**Finding the right thickness of a film with (110) faces for the minimum direct gap of ZnSe (zinc blende)**

For ZnSe (zinc blende), we want a minimum direct gap of 1.653 eV (within 0.010 eV) and ask which thickness of a film with (110) faces gives it. Calculations with PBE in GPAW 26.7.0 were used to find out. The runs were limited to 6.1, 8.1, 10.1 and 12.2 Å, so no other settings were available to us.

The first run, at 10.1 Å, gives 1.728 eV.

The value is above the target, but from a single run we do not know in which direction to move. A second run at 6.1 Å gives 1.915 eV.

This moved away from the target, so the next run is on the other side, at 12.2 Å: 1.652 eV.

This meets the target of 1.653 eV within the tolerance, which ends the search.

For reference, the following table collects every run described above in the order they were done.

| thickness (Å) | minimum direct gap (eV) |
|---|---|
| 10.1 | 1.728 |
| 6.1 | 1.915 |
| 12.2 | 1.652 |